**Selecting from crystals of space group Pmma by density of states near the Fermi level**

The task: find which of 13 crystals of space group Pmma reaches a density of states near the Fermi level of 0.187 states/eV per atom, within 0.030 states/eV per atom, calculating one candidate at a time with r2SCAN in GPAW.

Known values of mean atomic mass for the candidates:

```
candidate  mean atomic mass (u)
WMoN2                      77.0
NbIr                      142.6
HfNi2Si                    81.0
NbPt                      144.0
TaNbN2                     75.5
BaCuO2                     58.2
VPt                       123.0
GeSn                       95.7
ZrHfN2                     74.4
TiPd                       77.1
TiPt                      121.5
GeC                        42.3
AgW                       145.9
```

In earlier results for crystals of space group Pmma, mean atomic mass and density of states near the Fermi level mostly rise together, a higher mean atomic mass coming with a higher density of states near the Fermi level. The next candidate is chosen accordingly.

For NbPt, the first candidate, the density of states near the Fermi level is 0.807 states/eV per atom. This is more than the target, which points toward a lower mean atomic mass. HfNi2Si, with 81.0 u, gives 0.495 states/eV per atom. The value is too high, so GeC is tried next for its lower mean atomic mass of 42.3 u. It gives 0.188 states/eV per atom. That meets the target of 0.187 states/eV per atom, and the search stops after three runs.